Which of these 11 crystals of four elements has a formation energy of −1.8105 eV/atom, within 0.0800 eV/atom? Each candidate is calculated in turn, with PBEsol+D3(BJ) in VASP.

The table lists the mean nearest-neighbour distance of each candidate. The values come from earlier calculations.

| candidate | structure | mean nearest-neighbour distance (Å) |
|---|---|---|
| ZnCdAsCl | R3m | 2.451 |
| Mg3ZnSi2O8 | R-3m | 1.776 |
| Mg3ZnSn2O8 | R-3m | 1.998 |
| Al2In4As5P | P3m1 | 2.497 |
| Cd4TeSe2S | P-42m | 2.578 |
| MgCdHgSe3 | P3m1 | 2.582 |
| Ga2In2SbAs3 | Pm | 2.502 |
| Al2In2SbAs3 | Pm | 2.500 |
| InCuSeS | Pmm2 | 2.343 |
| MgIn4CdO8 | F-43m | 2.119 |
| In3AuP2Te2 | P-4m2 | 2.590 |

Among crystals of four elements, earlier results link the two properties. When the mean nearest-neighbour distance is larger, the formation energy is mostly higher. The choice follows this. The first candidate is MgCdHgSe3. Its formation energy comes out at −0.5874 eV/atom. Since the result is too high, the next candidate has a smaller mean nearest-neighbour distance. This is InCuSeS, with 2.343 Å. Its result: −0.4387 eV/atom. With InCuSeS the result got worse, not better. So the mean nearest-neighbour distance is not the whole story. The search continues. Since the result is too high, the next candidate has a smaller mean nearest-neighbour distance. This is MgIn4CdO8, with 2.119 Å. Its result: −1.7843 eV/atom. The result is within the tolerance. The search ends with this crystal.